Target: a minimum direct gap of 3.515 eV for MgO (rock salt), give or take 0.010 eV. The setting to find is the thickness of a film with (110) faces. Calculations are done with HSEsol in VASP. Before these calculations, the structures had been relaxed with PBE. The available settings are 4.5, 9, 13.5 and 18 Å. There are no runs at any other setting.

Starting point: 4.5 Å, which gives 2.593 eV. We started at one end of the settings and landed too low. So the search continues on the only side left, with 9 Å, giving 3.435 eV. Closer, but not there yet. Further in the same direction, at 18 Å, we get 3.521 eV. That meets the target of 3.515 eV within the tolerance, which ends the search.

All runs so far, in the sequence in which they were made, are collected below.

\begin{tabular}{lr}
\hline
thickness (Å) & minimum direct gap (eV) \\
\hline
4.5 & 2.593 \\
9 & 3.435 \\
18 & 3.521 \\
\hline
\end{tabular}